**Screening of crystals of four elements for a target density of states near the Fermi level**

To identify a crystal with a density of states near the Fermi level of 0.44 states/eV per atom (tolerance 0.01 states/eV per atom) among 13 crystals of four elements, candidates were calculated sequentially with LDA in SIESTA 5.4.2. All calculations used geometries relaxed beforehand with r2SCAN+rVV10. The mean atomic mass of each candidate is already known and is listed below.

| candidate | structure | mean atomic mass (u) |
|---|---|---|
| TaNbPdSe6 | Cm | 94.9 |
| PtWSe2S2 | C2/m | 100.2 |
| Si4Ge2SnC3 | Imm2 | 41.2 |
| ZrSi3Ge2C2 | P3m1 | 43.1 |
| TaSn2Se4S2 | P3m1 | 88.7 |
| TaW2Se4S2 | P3m1 | 103.2 |
| TiPt2Te3Se3 | P3m1 | 117.5 |
| Si4Ge2PbC3 | R3m | 50.1 |
| HfSi4Ge2C3 | R3m | 47.2 |
| ZnCuSn2O4 | P4mm | 53.8 |
| HfSi3Ge2C2 | P3m1 | 54.0 |
| Hf2TaSe4S2 | P3m1 | 102.0 |
| Si3Ge2PbC2 | P3m1 | 57.6 |

Among crystals of four elements, a higher mean atomic mass has mostly been found together with a higher density of states near the Fermi level in earlier results. This trend is used to select candidates. The search starts with Si4Ge2PbC3, which gives 0.16 states/eV per atom. Too low. Moving to a higher mean atomic mass, the next run is TiPt2Te3Se3 (mean atomic mass 117.5 u), with a result of 0.44 states/eV per atom. The crystal therefore matches the target, and no further candidates are needed.